Screening point defects in crystals that contain oxygen for a given defect formation energy

The question was which of these 10 point defects in crystals that contain oxygen reaches a defect formation energy of 5.9 eV, give or take 0.3 eV. I worked through them one by one with MACE-MPA-0 in MACE. For each candidate, the outward shift of the neighbours is known from calculations done before:

| candidate | crystal structure | defect | mean outward shift of neighbours (Å) |
|---|---|---|---|
| Zn2GeSnO6 | R3 | Sn vacancy, cell of 39 atoms | 0.127 |
| ScGa2InO6 | P-3m1 | Ga vacancy, cell of 29 atoms | 0.155 |
| ScAlCu2O4 | P-3m1 | Sc vacancy, cell of 31 atoms | 0.126 |
| HfTi2NbO8 | Cmm2 | Ti vacancy (site 2 of 2), cell of 23 atoms | 0.168 |
| Hf2SiSnO8 | Imm2 | O vacancy (site 4 of 4), cell of 23 atoms | -0.057 |
| CsClO4 | F-43m | O vacancy, cell of 23 atoms | -0.772 |
| Mg5ZnO6 | Cm | O vacancy (site 2 of 6), cell of 35 atoms | -0.001 |
| LiHO | – | H vacancy, sheet, cell of 23 atoms | 0.119 |
| Cd2Sn3O8 | C2/m | Sn-on-Cd antisite, cell of 26 atoms | 0.064 |
| Cd2SnO4 | Pbam | Cd-on-Sn antisite, cell of 28 atoms | 0.138 |

The choice was guided by earlier results on point defects in crystals that contain oxygen: those with a larger outward shift of the neighbours mostly also have a higher defect formation energy.

The first crystal I calculated was the Sn vacancy in Zn2GeSnO6, which gave 8.3 eV. The result exceeded the target, and a candidate with a smaller outward shift of the neighbours was chosen, the O vacancy in Mg5ZnO6 at -0.001 Å. This gave 6.8 eV. The last two points, on a straight line, suggest an outward shift of the neighbours of about -0.078 Å. Among those left, the O vacancy in Hf2SiSnO8 is nearest with -0.057 Å. It came out at 4.2 eV. After three runs, I have to stop the search without a match. Going by the results so far and the rule I used to pick candidates, the crystal we want should have an outward shift of the neighbours between -0.057 Å and -0.001 Å, but none of the candidates I haven't tried yet falls in that range. The closest I got was the O vacancy in Mg5ZnO6's, at 6.8 eV.